Among 11 crystals that contain vanadium, we look for one whose shear modulus is 24.4 GPa, allowing 5.0 GPa. Each candidate's shear modulus is calculated in turn using r2SCAN in the unnamed plane-wave code.

Each candidate has already had its volume per atom calculated, and these earlier results are summarised below.

| candidate | volume per atom (Å³) |
|---|---|
| Nb2V2Si4As3P (I4mm) | 14.99 |
| BiVO4 (P4/nbm) | 12.60 |
| NbVMo (I4mm) | 15.56 |
| VRuSi (half-Heusler) | 15.30 |
| NbVO4 (Pmn2_1) | 12.15 |
| V2Mo2Si7Ge (Cm) | 13.20 |
| Ta2VMoC2 (P3m1) | 12.74 |
| HfVSi2 (Pmmm) | 15.07 |
| Ta2NbVC2 (P3m1) | 13.17 |
| ZrVC2 (P4/mmm) | 11.10 |
| TaVMoP3 (P3m1) | 14.51 |

Within crystals that contain vanadium, those with a larger volume per atom have in earlier results mostly shown a lower shear modulus, so the volume per atom serves as a guide when choosing among the candidates. HfVSi2 is calculated first, and its shear modulus is 64.8 GPa. The result is too high, so we pick NbVMo, which has a larger volume per atom of 15.56 Å³. Its calculation gives 23.4 GPa. We have therefore found the crystal in question and can stop here.